The aim of this search is the pressure that brings the shortest interatomic distance of ZnGeP2 (chalcopyrite) to 2.298 Å within 0.007 Å. All runs use PBEsol in the unnamed plane-wave code. Runs are possible only at -1, 0, 0.9, 2.1, 4.5, 9, 15, 22.5 and 30 GPa, so the answer has to come from these settings.

My first calculation was at 22.5 GPa. The result is 2.196 Å. The value so far was too low. Since pressure usually brings the atoms closer together, I moved to 15 GPa, on the side this points to, and obtained 2.233 Å. A straight line through the last two runs reaches the target at about 1.82 GPa. The nearest available setting is 2.1 GPa, which gives 2.317 Å. From a straight line through the two most recent points, the target should be near 5.02 GPa. Running at 4.5 GPa, the closest available setting, gives 2.300 Å. Since this is within the tolerance, no further runs were needed.